**A crystal with the wanted band gap among crystals that contain oxygen**

Here is the search for a band gap of 8.34 eV, within 0.20 eV, among 11 crystals that contain oxygen. Each candidate was calculated in turn with DSH in VASP. The crystal structures were relaxed with HSE06 before these calculations. The table gives the mean atomic mass, known beforehand, for each candidate.

<table>
<tr><th>candidate</th><th>structure</th><th>mean atomic mass (u)</th></tr>
<tr><td>LaYAl2O6</td><td>P4/mmm</td><td>37.8</td></tr>
<tr><td>ZrPb2O4</td><td>I4/mmm</td><td>81.4</td></tr>
<tr><td>HfSiO4</td><td>I4_1/amd</td><td>45.1</td></tr>
<tr><td>LaAlO3</td><td>R-3c</td><td>42.8</td></tr>
<tr><td>TiSiO4</td><td>F-43m</td><td>23.3</td></tr>
<tr><td>LaScO3</td><td>R-3c</td><td>46.4</td></tr>
<tr><td>Li6PIO5</td><td>F-43m</td><td>21.5</td></tr>
<tr><td>LaAlAu2O4</td><td>C2/m</td><td>78.0</td></tr>
<tr><td>SiGeO4</td><td>F-43m</td><td>27.5</td></tr>
<tr><td>La2ScAlO6</td><td>R-3</td><td>44.6</td></tr>
<tr><td>SrCaO2</td><td>P-3m1</td><td>39.9</td></tr>
</table>

Among crystals that contain oxygen, a higher mean atomic mass has mostly gone with a smaller band gap in earlier results. That steered which candidate I picked next. Starting with LaYAl2O6, I got a band gap of 5.52 eV. Since the result was too low, I moved to a crystal with a lower mean atomic mass, Li6PIO5 (21.5 u), and got 8.47 eV. This one fits, and the search ended after two runs.